On the biaxial strain in the (0001) plane needed for a given band gap in YAlN2 (P3m1)

The question here is the biaxial strain in the (0001) plane at which YAlN2 (P3m1) attains a band gap of 1.94 eV, within 0.01 eV, and it is answered by calculations with PBEsol in VASP 6.6.1. Runs could be performed at -2.4, -1.6, -0.8 and 0 % and at no other settings.

To begin with, a run at 0 % gives 1.91 eV. With the first run placed at the extreme end of the range and its result too low, the search could only move in one direction. -0.8 % was therefore tried next, giving 1.94 eV. Since this is within the tolerance of the target value, the search was complete after two runs.